For CrSBr (Pmmn), the mean nearest-neighbour distance should reach 2.397 Å, within 0.002 Å. The task is to find the pressure at which this happens. Each run is a rev-vdW-DF2 calculation in VASP. Runs are possible only at the following settings: 0, 2, 4 and 6 GPa.

The first calculation is at 0 GPa. The result is 2.422 Å. So far the result is too high. Since pressure usually brings the atoms closer together, the next setting should be 4 GPa. The run with 4 GPa gives 2.398 Å. This value is close enough to 2.397 Å. No further runs are needed.